# The biaxial strain in the (010) plane at which YTlSeO (Pmm2) attains a prescribed volume per atom

At which biaxial strain in the (010) plane does YTlSeO (Pmm2) reach a volume per atom of 30.1 Å³, within 0.1 Å³? This is answered with PBE calculations in VASP 6.6.1. Only the settings -0.8, 0, +0.8 and +1.6 % are available for calculation.

The first run, at 0 %, gives 29.6 Å³. The last result was too low. The relevant physical fact is that stretching a crystal usually gives it more volume. Accordingly, +1.6 % was chosen next. This run gave 30.1 Å³. This result matches the target of 30.1 Å³ within the tolerance. The search ends here, after two runs.